Identifying a crystal with a specified formation energy among crystals of space group C2/c

Which of 9 crystals of space group C2/c has a formation energy of -2.13 eV/atom, within 0.09 eV/atom? Candidates are calculated one at a time with MACE-MPA-0+D3(BJ) in MACE 0.3.16. From earlier calculations, the volume per atom of each candidate is known. The values are given in the following table.

```
candidate	volume per atom (Å³)
Cd2P3I	23.57
La2SeO6	14.34
BaS2	29.40
ScTaO4	11.10
Zr3HfS8	20.12
Ta2O5	12.08
Zr3HfO8	11.43
SiGeO4	15.21
Zr3HfSe8	23.09
```

For crystals of space group C2/c, earlier results indicate that the formation energy is mostly higher when the volume per atom is larger. This rule guided the next choice. Zr3HfO8 is calculated first. Its formation energy is -3.61 eV/atom. The result is too low, so a crystal with a larger volume per atom is chosen next: Zr3HfS8, with 20.12 Å³. It gives -1.53 eV/atom. The result is too high, so a crystal with a smaller volume per atom is chosen next: SiGeO4, with 15.21 Å³. It gives -2.35 eV/atom. Based on the results and the rule used to guide the search, the crystal sought should have a volume per atom between 15.21 Å³ and 20.12 Å³. None of the remaining candidates falls within these limits, so the search was stopped. The nearest value came from SiGeO4 (-2.35 eV/atom).